Strain along [010] under uniaxial stress needed for the target volume per atom of CoIr2RuSi8 (P2/m)

This report tracks a search for the strain along [010] under uniaxial stress that brings the volume per atom of CoIr2RuSi8 (P2/m) to 14.380 Å³ within 0.006 Å³, using PET-OMAD-S in UPET. Calculations can be run at -3, -1.5, 0, +1.5 and +3 % and at no other settings.

Run 1 at 0 % gives 14.417 Å³.

So far the result is too high, and stretching a crystal usually gives it more volume. The search therefore moves to -3 %, giving 14.367 Å³.

The results at -3 % and 0 % bracket the target. A run at -1.5 %, between the two, gives 14.383 Å³.

With 14.383 Å³ at -1.5 %, the target is met after three runs.

Exactly 14.380 Å³ would follow at about -1.78 %, interpolating between the runs.